## Finding the share of Te replaced by Se that gives TaCu3Te4 (P-43m) the lattice parameter a we want

At what share of Te replaced by Se does the lattice parameter a of TaCu3Te4 (P-43m) reach 5.80 Å, to within 0.01 Å? In this example we answer that question with PBEsol calculations in GPAW. You cannot pick any setting you like, though. A run can be carried out at 0, 25, 50, 75 and 100 % only.

Our first calculation is at 50 %. The result is 5.74 Å.

Too low, then. One run alone does not show the direction, so we also run at 25 %, which gives 5.80 Å. This is within the tolerance, so the search ends here.